Candidates are 8 films with (001) faces that contain oxygen. Want electron affinity at 5.63 eV, within 0.20 eV. rSCAN in VASP, one at a time. Relaxation was done separately, with r2SCAN.

Band gap of the candidates, from earlier calculations:

| candidate | crystal structure | film | band gap (eV) |
|---|---|---|---|
| Ag2CO3(001) | P2_1/m | 14.8 Å | 1.1 |
| AgReO4(001) | I4_1/a | 11.6 Å | 2.2 |
| GeO2(001) | P4_12_12 | 9.0 Å | 2.7 |
| BaWO4(001) | I4_1/a | 12.5 Å | 5.0 |
| LiScO2(001) | P4_12_12 | 6.6 Å | 3.8 |
| MgO(001) | rock salt | 10.5 Å | 4.3 |
| MgHf2O5(001) | Cmcm | 5.2 Å | 3.8 |
| SnO2(001) | Pbcn | 10.5 Å | 1.1 |

For films with (001) faces that contain oxygen, a larger band gap mostly goes with a smaller electron affinity. That is from earlier results. We use it to pick the next candidate.

MgHf2O5(001) first. Result: 1.98 eV.

Under target, so smaller band gap next. Candidate Ag2CO3(001), band gap 1.1 eV. Result: 5.45 eV.

That matches the target of 5.63 eV. This is the crystal we looked for.